# Tuning the mean nearest-neighbour distance of Ga3InO6 (Cm) by biaxial strain in the (010) plane

Target: a mean nearest-neighbour distance of 1.893 Å for Ga3InO6 (Cm), within 0.001 Å. Variable: biaxial strain in the (010) plane. Method: GFN1-xTB in tblite 0.8.0. Only the following settings are available: -1, 0, +1 and +2 %.

The search begins at 0 %, with a result of 1.895 Å. Because stretching a crystal usually moves its atoms apart and the current value is too high, the next setting to try is −1 %. This yields 1.889 Å. Neighbouring settings −1 % and 0 % bracket the target 1.893 Å. Both results miss the tolerance. So no available setting works. The nearest result belongs to 0 %: 1.895 Å. Interpolating linearly gives about −0.3 %.